The question here is which of 9 crystals of space group Cm has a formation energy of −1.351 eV/atom, within 0.080 eV/atom. The formation energy was calculated with PW91 in SIESTA, for one candidate at a time.

The table below gives the volume per atom for each candidate, as obtained in earlier calculations.

| candidate | volume per atom (Å³) |
|---|---|
| Si5Ge5Sn2 | 24.58 |
| AlGaO3 | 10.33 |
| ZrTi7N4 | 12.96 |
| In4As3P | 29.02 |
| Al4As3P | 23.06 |
| BaPb3S2O10 | 17.14 |
| Mg3CdO4 | 13.49 |
| Zr3HfTi2N4 | 13.56 |
| Ga4As3P | 23.30 |

The choice is guided by earlier results for crystals of space group Cm: those with a larger volume per atom mostly also have a higher formation energy. For the first candidate, In4As3P, the calculation yields a formation energy of −0.246 eV/atom. Since the result is too high, we moved to a smaller volume per atom and calculated Al4As3P (23.06 Å³), obtaining −0.588 eV/atom. A straight line through the last two results puts the target at a volume per atom of about 9.76 Å³. Of the candidates left, AlGaO3 comes nearest (10.33 Å³), and it gives −2.438 eV/atom. A linear estimate from the last two results places the target near a volume per atom of 17.81 Å³. The closest remaining candidate is BaPb3S2O10, at 17.14 Å³, which gives −1.580 eV/atom. We ended the search at this point. Both the values obtained so far and the rule used to pick candidates indicate that the wanted crystal should have a volume per atom between 17.14 Å³ and 23.06 Å³. No candidate left untried lies in this window. The nearest value came from BaPb3S2O10 (−1.580 eV/atom).